### Candidate search for a given density of states near the Fermi level among crystals that contain tungsten

Search among 10 crystals that contain tungsten for a density of states near the Fermi level of 0.521 states/eV per atom, within 0.020 states/eV per atom. Method: LDA in SIESTA 5.4.2, one candidate per run. The crystal structures were relaxed beforehand with PBEsol. For each candidate the mean atomic mass is known in advance:

| candidate | structure | mean atomic mass (u) |
|---|---|---|
| FeCo3Cu3W | P-4m2 | 75.9 |
| Al5CuWMo | P4/mmm | 59.8 |
| W2Mo5 | C2/m | 121.1 |
| Ba2CoWO6 | Fm-3m | 61.3 |
| Ba2FeWO6 | Fm-3m | 61.0 |
| VWSi4 | P4/mmm | 57.9 |
| WSiO4 | Cmmm | 46.0 |
| TiWN | P4/nmm | 81.9 |
| TaW3CN3 | P3m1 | 98.3 |
| WMo2 | CdI2 type | 125.2 |

Guide for the choice: in earlier results on crystals that contain tungsten, those with a higher mean atomic mass mostly had a higher density of states near the Fermi level.

WSiO4 is calculated first: 0.296 states/eV per atom. The value is too low. FeCo3Cu3W, with a higher mean atomic mass of 75.9 u, comes next and gives 0.933 states/eV per atom. A straight line through the last two results puts the target at a mean atomic mass of about 56.6 u. Nearest among those left: VWSi4 (57.9 u), giving 0.307 states/eV per atom. From a straight line through the last two points, the target corresponds to a mean atomic mass of about 64.1 u. Ba2CoWO6, at 61.3 u, comes nearest among those left and yields 0.459 states/eV per atom. The search ended without a match. The results so far and the search rule place the wanted mean atomic mass between 61.3 u and 75.9 u. No untried candidate falls in that range. The closest result was for Ba2CoWO6, at 0.459 states/eV per atom.